The question is at which pressure the lattice parameter a of Cu (hcp) reaches 2.519 Å, within 0.002 Å. Calculations with EAM in LAMMPS answer it. Only the settings 0, 3, 6 and 9 GPa are available for runs.

The search starts at 0 GPa. The value there is 2.569 Å. It is known that pressure usually shortens the lattice parameters. The value reached so far is too high. The next run therefore uses 6 GPa. Its result is 2.535 Å. A straight line through the two latest points reaches the target at roughly 8.8 GPa. The setting 9 GPa comes closest. The run there gives 2.520 Å. The tolerance is met. The search is complete after three runs.